The search concerns 14 crystals that contain chromium, of which one with a longitudinal speed of sound of 3.87 km/s (within 0.20 km/s) is wanted. Each longitudinal speed of sound is calculated separately with MACE-MPA-0 in MACE.

Values of the volume per atom, obtained in earlier calculations, are given for each candidate in the following table.

\begin{tabular}{lr}
\hline
candidate & volume per atom (Å³) \\
\hline
CrN (rock salt) & 8.7 \\
CrNi3 (Pmmn) & 11.1 \\
CrCoTeSe (P3m1) & 18.3 \\
NbCrAlC (P6\_3mc) & 13.0 \\
ZnCr4FeS8 (F-43m) & 17.9 \\
CaLu2CrO6 (R-3) & 12.8 \\
LaYCr2O6 (R3) & 12.0 \\
Ta4NbCr3C4 (Pm) & 12.5 \\
TiCr3Mo4N8 (P3m1) & 9.4 \\
CrC (WC type) & 8.2 \\
Ti2CrN3 (C2/c) & 9.1 \\
CrMo3N4 (P-3m1) & 9.6 \\
CrFeNiCu (P4mm) & 11.5 \\
Cr3Fe3Sn2 (P-6m2) & 14.1 \\
\hline
\end{tabular}

Earlier results for crystals that contain chromium show that a larger volume per atom mostly goes with a lower longitudinal speed of sound. This is used to guide the choice.

For CrC, taken first, the longitudinal speed of sound is found to be 8.40 km/s. Since the target has been exceeded, CrCoTeSe is chosen for its larger volume per atom of 18.3 Å³, and it gives 3.90 km/s. This crystal matches the target of 3.87 km/s, and the search is stopped.